# Finding a crystal with a set lattice parameter a among crystals of space group I-42m that contain silicon

The question was which of 13 crystals of space group I-42m that contain silicon has a lattice parameter a of 5.0765 Å, within 0.0800 Å. We calculated the lattice parameter a for one candidate at a time with PET-OMat-S in UPET. We used the known mean atomic mass of the candidates, listed here.

| candidate | mean atomic mass (u) |
|---|---|
| Li2MnSiO4 | 20.11 |
| Ni4PtRuSi6 | 58.29 |
| MgCu2SiS4 | 38.47 |
| BeAl2SiN4 | 18.39 |
| La4Mn3FeSi4 | 74.05 |
| ZnCu2SiTe4 | 91.37 |
| Ag2HgSiTe4 | 119.35 |
| La4MnFe3Si4 | 74.20 |
| Si7C | 26.08 |
| Si7Sn | 39.41 |
| SiGe2C5 | 29.17 |
| CoCu2SiS4 | 42.79 |
| MgAg2SiSe4 | 73.00 |

For crystals of space group I-42m that contain silicon, earlier results indicated that the lattice parameter a is mostly larger where the mean atomic mass is higher. The choice was guided by this.

The search began with Si7Sn. Its lattice parameter a was 5.6083 Å. Too high. The next candidate, BeAl2SiN4, had a lower mean atomic mass of 18.39 u and came out at 4.2467 Å. Joining the last two results by a straight line gave a mean atomic mass of about 31.20 u. We took SiGe2C5, the nearest remaining candidate at 29.17 u, and got 4.3072 Å. Since the result was too low, we chose MgCu2SiS4, with a higher mean atomic mass (38.47 u). Its result was 5.4180 Å. The search ended without a match. Based on the results so far and the rule that guided the search, the wanted crystal should have had a mean atomic mass between 29.17 u and 38.47 u, but none of the untried candidates fell in that range. The closest result was that of MgCu2SiS4, at 5.4180 Å.